Target: a density of states near the Fermi level of 0.21 states/eV per atom, within 0.04 states/eV per atom, for one of 9 crystals that contain niobium. Calculations are done one at a time with rVV10 in VASP. Relaxation of the structures was done separately, with r2SCAN, before the runs listed here.

Known mean atomic masses of the candidates:

| candidate | mean atomic mass (u) |
|---|---|
| HfTa2Nb2C5 (R3m) | 78.63 |
| Nb3Ga (Pm-3n) | 87.11 |
| TaNbRu2 (P4/mmm) | 119.00 |
| NbWSi2Ge2 (C2/m) | 79.70 |
| TaNbCo3Ru3 (P-4m2) | 94.23 |
| HfTa2Nb2Si5 (R3m) | 86.66 |
| Nb2GeC (P6_3/mmc) | 67.61 |
| NbIr2Mo5 (P-4m2) | 119.64 |
| NbN (NiAs type) | 53.46 |

Choice of candidate uses a trend from earlier results: among crystals that contain niobium, those with a higher mean atomic mass mostly have a higher density of states near the Fermi level.

Run 1 is TaNbCo3Ru3. Result: 1.11 states/eV per atom.

The result is above target. Next comes NbN, whose mean atomic mass is lower at 53.46 u, and it gives 0.20 states/eV per atom.

Match found. The search ends with this crystal.